This entry determines, by calculations with revPBE in GPAW 26.7.0, the biaxial strain in the (0001) plane that brings the mean nearest-neighbour distance of Nb3Al2Mo3 (R32) to 2.615 Å within 0.002 Å. Results can be obtained at -2, -1, 0, +1 and +2 % and at no other setting.

Starting at 0 %, one obtains 2.619 Å.

Given that stretching a crystal usually moves its atoms apart, a value that is too high points towards -2 %. The run at that setting gives 2.598 Å.

Since the results at -2 % and 0 % bracket the target, -1 %, which lies between the two, is tried next and gives 2.608 Å.

No available setting meets the target. Settings -1 % and 0 % are adjacent and bracket 2.615 Å, yet both miss it by more than the tolerance. The nearer result, 2.619 Å, comes from 0 %, and a straight line between the two results crosses the target at roughly -0.4 %.

All runs are summarised in the table below, in chronological order.

\begin{tabular}{lr}
\hline
strain (\%) & mean nearest-neighbour distance (Å) \\
\hline
0 & 2.619 \\
-2 & 2.598 \\
-1 & 2.608 \\
\hline
\end{tabular}